Our goal was a lattice parameter b of 5.3193 Å, within 0.0020 Å, for Ta3AlCo8 (C2/m). The question was which pressure gave this, and we found out by calculation with PBE in VASP 6.6.1. We restricted ourselves to 0, 1.5, 3 and 4.5 GPa, because no calculations could be carried out at any other setting.

The first run, at 1.5 GPa, gave 5.3320 Å.

At this point the value was too high. We knew that pressure usually shortens the lattice parameters, so we chose 3 GPa as the next setting, on the side that this pointed to. It gave 5.3205 Å. That result fell within the tolerance of the target, and we ended the search after two runs.